The task is to determine the biaxial strain in the (0001) plane that brings the band gap of NaLi5P2 (P3m1) to 1.61 eV within 0.01 eV. All runs use HSE06@PBE in GPAW. Before these calculations, all structures had been relaxed with PBEsol. The set of permitted settings is -2, -1, 0, +1 and +2 %. Runs outside this set are not possible.

Run 1 at 0 %: 1.58 eV.

This is below the target. One run does not show which direction to go, so a second run is made at +1 %. It gives 1.61 eV.

This is within tolerance of the target, and the search ends.